At which strain along [001] under uniaxial stress does the volume per atom of Si5C (I-4m2) reach 16.400 Å³, within 0.010 Å³? Calculations with PBEsol in the unnamed code should answer this. Calculations can be done at -2, -1, 0, +1 and +2 % and at no other setting.

The first run, at 0 %, gives 16.332 Å³.

We are too low at the moment. Since stretching a crystal usually gives it more volume, +1 % is the sensible next step. It comes out at 16.398 Å³.

That matches 16.400 Å³ within the tolerance, so no more runs are needed.